### Selecting a crystal with a prescribed maximum gap near the Fermi level from point defects in crystals that contain selenium

The search covers 11 point defects in crystals that contain selenium and seeks a maximum gap near the Fermi level of 0.634 eV, within 0.040 eV. The maximum gap near the Fermi level of each candidate is calculated separately with PBE in CP2K 2026.2.

The change in volume per atom of the candidates, as obtained in earlier calculations, is summarised in the following table.

```
candidate   crystal structure                      defect  change in volume (%)
Pb3Se2S                  Immm  Ga-doped, cell of 30 atoms                -1.781
SnPbSeS                   R3m                     14.3% N                -1.720
Ge3TeSeS                   Cm  Sb-doped, cell of 24 atoms                 0.430
Al2GaInSe6                 Cm                    16.7% Ge                 0.849
Pb5Se3S2                 C2/m  Bi-doped, cell of 30 atoms                -0.001
Ca4Te3Se                Pm-3m  Pb-doped, cell of 32 atoms                 0.723
PbSe                rock salt                    12.5% Ag                -3.918
Bi2SeO2                I4/mmm  Cl-doped, cell of 25 atoms                 0.709
KNaSe                    Pnma                    12.5% Cd                 1.216
Pb3SeS2                I4/mmm   P-doped, cell of 30 atoms                -0.681
HgSe                   P3_221   P-doped, cell of 24 atoms                -4.904
```

Earlier results for point defects in crystals that contain selenium show that those with a larger change in volume per atom mostly have a larger maximum gap near the Fermi level. This guides the choice of candidates.

The search starts with Pb-doped Ca4Te3Se, whose maximum gap near the Fermi level comes out as 1.795 eV.

The result lies above the target. The search therefore moves to PbSe with 12.5% Ag, whose change in volume per atom is smaller at -3.918 %, and obtains 0.252 eV.

The result lies below the target. The search therefore moves to Ga-doped Pb3Se2S, whose change in volume per atom is larger at -1.781 %, and obtains 0.256 eV.

To raise the value, the next candidate is Bi-doped Pb5Se3S2, with a larger change in volume per atom of -0.001 %. Its result is 0.338 eV.

Because the result is too low, Cl-doped Bi2SeO2 is calculated next. Its change in volume per atom of 0.709 % is larger, and it yields 0.421 eV.

The search ends without a match. According to the results obtained and the rule guiding the search, the wanted crystal should have a change in volume per atom between 0.709 % and 0.723 %, yet no candidate still untried falls in this range. The nearest value, 0.421 eV, belongs to Cl-doped Bi2SeO2.